The question is which strain along [1-100] under uniaxial stress brings the uniaxial stress of WMo3N4 (P-3m1) to -10.720 GPa, within 1.000 GPa. It is answered by LDA calculations carried out with Quantum ESPRESSO. Runs are available at -2, -1, +1 and +2 % and at no intermediate or further settings.

The first run, at +2 %, gives 9.874 GPa.

It is known that more stretching needs more tensile stress. With the current value too high, this points to -1 % as the next setting. The run gave -5.295 GPa.

A straight line through the last two runs reaches the target at about -2.1 %. The nearest available setting is -2 %, which gives -10.901 GPa.

This is sufficiently close to the target of -10.720 GPa, so the search ends after three runs.